Aim of this experiment: find, among 10 films that contain yttrium, one with an ionisation energy of 3.998 eV (tolerance 0.200 eV). Method: PBE0@PBE in GPAW, one candidate after the other. The calculations used structures that had first been relaxed with PBEsol.

For each candidate, the band gap is known from previous calculations, as listed here.

| candidate | crystal structure | film | band gap (eV) |
|---|---|---|---|
| YIn2N3(010) | Immm | 4.8 Å | 2.026 |
| Y2Si2O7(110) | C2/m | 5.4 Å | 6.218 |
| YPO4(100) | – | 10 Å, O at the surface | 7.560 |
| YN(001) | – | 15 Å, Y at the surface | 1.855 |
| YF3(10-10) | P-3m1 | 17.0 Å | 10.204 |
| Y2O3(0001) | R-3c | 5.0 Å | 4.185 |
| YNbO4(001) | P2/c | 7.9 Å | 6.329 |
| LaYO3(11-20) | P3m1 | 3.8 Å | 5.028 |
| Y3P3S2O10(100) | – | 10 Å, S at the surface | 4.804 |
| RbYCdAs2(010) | Cmc2_1 | 7.5 Å | 1.718 |

The choice is guided by earlier results for films that contain yttrium. In those, crystals with a larger band gap mostly show a higher ionisation energy.

1. Run 1: Y2O3(0001), which gives 4.944 eV.
2. The value exceeds the target. A candidate with a smaller band gap is YIn2N3(010) (2.026 eV), and its result is 4.966 eV.
3. The result for YIn2N3(010) moved away from the target, against the rule of thumb. So the band gap is not all that counts. We continue the search. Since we are above the target, we move to a smaller band gap. RbYCdAs2(010), at 1.718 eV, gives 4.090 eV.

This value matches the target of 3.998 eV, so the crystal is the one sought, and we stop here.